This section describes a search among 10 crystals of three elements for one whose minimum direct gap equals 2.38 eV, within 0.10 eV. Each candidate is calculated individually with PBEsol in VASP.

The table below lists the previously calculated volume per atom for each of the candidates.

```
candidate  structure  volume per atom (Å³)
Hf3TiO8         P2/m                11.835
Pb5Te4S         C2/m                31.640
Pb6SeS5         C2/m                26.161
Cd3SiO5       P4/nmm                12.959
ScGa3O6        P-3m1                10.644
LaAs3O8           Cm                12.573
LiBrF6           R-3                15.150
GaBiO3           R3c                12.047
Li7TaO6           R3                 9.184
CeGeO4        I4_1/a                11.925
```

Previous calculations on crystals of three elements show a tendency for the minimum direct gap to be smaller when the volume per atom is larger. This tendency informs the choice of the next candidate.

The search begins with Cd3SiO5. Its minimum direct gap is calculated to be 0.96 eV. Since the result falls short of the target, the next candidate should have a smaller volume per atom. Li7TaO6, at 9.184 Å³, is selected and yields 4.67 eV. The straight line through the two latest results reaches the target at a volume per atom near 11.514 Å³. Hf3TiO8, whose volume per atom of 11.835 Å³ is the closest among those left, gives 2.40 eV. This is the crystal that was sought, and the search concludes here.